At which biaxial strain in the (0001) plane the maximum zone-centre phonon frequency without LO shift of Ge (P6_3/mmc) comes to 276.9 cm⁻¹, within 0.5 cm⁻¹, is settled here by calculations with PET-OMAD-S in UPET. Only the settings -2, -1, 0, +1 and +2 % were available for the runs.

With 0 % as the first setting, the result is 284.4 cm⁻¹.

The value is too high. Which way to move is not yet known from one run, so +1 % is tried next and gives 277.9 cm⁻¹.

The direction was right but the step too small, so the run continues further at +2 %, which yields 275.5 cm⁻¹.

Neither of the adjacent settings +1 % and +2 % meets the tolerance, although the target of 276.9 cm⁻¹ lies between their results. The closest result belongs to +1 %, with 277.9 cm⁻¹. A linear estimate between the two puts the crossing at roughly +1.4 %.